# Locating a crystal with a set formation energy among crystals that contain aluminium

Objective: a formation energy of −0.30 eV/atom ± 0.02 eV/atom among 9 crystals that contain aluminium. Method: PBE+D3 in GPAW, one candidate per run. Starting point: volume per atom per candidate, from earlier calculations.

```json
[
  {"candidate": "SrAl3Ga", "structure": "Cmme", "volume per atom (Å³)": 21.979},
  {"candidate": "Al4Se3S", "structure": "P3m1", "volume per atom (Å³)": 24.330},
  {"candidate": "AlGaSbAs", "structure": "P3m1", "volume per atom (Å³)": 26.464},
  {"candidate": "Al2GaAs3", "structure": "I-4m2", "volume per atom (Å³)": 23.282},
  {"candidate": "Al4SbAs3", "structure": "Amm2", "volume per atom (Å³)": 24.700},
  {"candidate": "AlBPN", "structure": "R3m", "volume per atom (Å³)": 11.524},
  {"candidate": "Al3SbP2", "structure": "P3m1", "volume per atom (Å³)": 23.300},
  {"candidate": "Al2SbP", "structure": "P-4m2", "volume per atom (Å³)": 24.709},
  {"candidate": "AlGaPN", "structure": "P3m1", "volume per atom (Å³)": 15.856}
]
```

Among crystals that contain aluminium, a larger volume per atom has mostly gone with a higher formation energy in earlier results, and the search uses this to choose the next candidate. Starting with AlGaPN, the calculated formation energy is −0.38 eV/atom. This is too low, so a crystal with a larger volume per atom is next: SrAl3Ga, with 21.979 Å³. It gives −0.30 eV/atom. This is the crystal that was looked for, and the search ends.